### Selecting from crystals of three elements by maximum zone-centre phonon frequency without LO shift

Among 11 crystals of three elements, we look for a maximum zone-centre phonon frequency without LO shift of 606.08 cm⁻¹, allowing a tolerance of 20.00 cm⁻¹. The maximum zone-centre phonon frequency without LO shift is computed with PBEsol in VASP 6.6.1, one candidate at a time. Earlier calculations provide the volume per atom for every candidate. These values are collected below.

| candidate | volume per atom (Å³) |
|---|---|
| Mg3ZnO4 (P4/mmm) | 9.446 |
| W2MoN3 (P-6m2) | 10.062 |
| TiGeO3 (cubic perovskite) | 11.322 |
| K3Cu3Sb2 (R-3m) | 27.150 |
| Sc2PBr (P4/mmm) | 18.035 |
| Mg3Sb2P4 (P-43m) | 25.311 |
| CdCuSi (P6_3/mmc) | 16.492 |
| HfGeO4 (P-4m2) | 10.381 |
| TaSbO4 (Pmn2_1) | 13.683 |
| MgSiN2 (P3m1) | 10.867 |
| CaSnO3 (R-3) | 13.376 |

In crystals of three elements, as earlier results show, those with a larger volume per atom mostly have a lower maximum zone-centre phonon frequency without LO shift. The search is directed accordingly.

1. A first calculation for HfGeO4 yields 733.94 cm⁻¹.
2. With the result above the target, we continue with CaSnO3, whose volume per atom is larger at 13.376 Å³. It gives 600.95 cm⁻¹.

No further crystals need to be examined, since this one meets the target within the tolerance.